The goal is a lattice parameter b of 3.871 Å for Ta2SiGe (Pmmm), within 0.002 Å. We vary the pressure and calculate with MACE-MPA-0 in MACE 0.3.16. Calculations are available only at 0, 1.5, 3 and 6 GPa.

We start at 3 GPa. This gives 3.887 Å.

The current result is too high. It is known that pressure usually shortens the lattice parameters. The search therefore moves to 6 GPa, which gives 3.871 Å.

The target is reached at 6 GPa, with 3.871 Å. In total, we made two runs.